Among 11 crystals of space group I4mm that contain tin, the search looks for an elastic constant C11 of 89.00 GPa, within 4.00 GPa. Each candidate receives its own calculation with PET-OMat-S in UPET 0.3.1.

Earlier calculations give the volume per atom of each candidate, as the following table lists.

```
candidate   volume per atom (Å³)
GaCuSn                     18.90
GaAuSn                     21.37
BaCuSn3                    27.58
HfTiSnN3                   11.95
Cu2AgAuSn2                 18.73
CeCo2GeSn                  18.33
LaRhSn3                    25.61
GdCo2GeSn                  18.02
LaNi2SiSn                  18.64
SrPtSn3                    27.08
InSnBi                     29.51
```

For crystals of space group I4mm that contain tin, earlier results link a larger volume per atom to a lower elastic constant C11 in most cases. The choice of the next candidate follows this trend.

1. BaCuSn3 comes first and gives 61.27 GPa.
2. Since the value lies below the target, the search picks LaRhSn3, whose volume per atom of 25.61 Å³ is smaller. It gives 110.60 GPa.
3. By a linear estimate, the target corresponds to a volume per atom of about 26.47 Å³. Of the candidates left, SrPtSn3 with 27.08 Å³ comes closest and returns 88.16 GPa.

This crystal is the one the search looks for, so the search stops here.